At which shear strain between [1-100] and [11-20] does the minimum direct gap of MoTeSe (R3m) come to 1.19 eV, within 0.01 eV? This is answered by WC calculations carried out in FLEUR MaX-R8.1. The calculations were based on structures previously relaxed with PBE+D3(BJ). Results can be obtained at 0, +2.25, +4.5 and +6.75 % and at no intermediate or additional settings.

The first run, at 0 %, gives 1.28 eV.

With the end of the range already tried and found too high, the remaining settings all lay on one side. Of these, +4.5 % was chosen next. It gave 1.22 eV.

From a straight line through the last two results, the target is expected at about +6.8 %. The run at +6.75 %, the nearest possible, gives 1.19 eV.

With 1.19 eV at +6.75 %, the 1.19 eV target is reached after three runs.